For TaNbN2 (Pmm2), the share of N replaced by C was sought at which the lattice parameter b equalled 2.9669 Å to within 0.0007 Å. All runs used MACE-MPA-0 in MACE 0.3.16. The calculations could be set up at 0, 6.25, 12.5 and 25 % and at no other settings.

The search started at 0 %, which gave 2.9647 Å. Since the first run was already at the limit of the range and gave too low a value, the remaining settings all lay in one direction. 12.5 % was selected next. Result: 2.9717 Å.

A straight-line estimate through the last two results gave roughly 3.9 %. Rounded to the nearest available setting, 6.25 %, this yielded 2.9681 Å. The search ended without a match. 0 % and 6.25 % were adjacent settings whose results bracketed 2.9669 Å, yet both fell outside the tolerance. 6.25 % came closest at 2.9681 Å, and a straight line between the two results reached the target at roughly 4.0 %.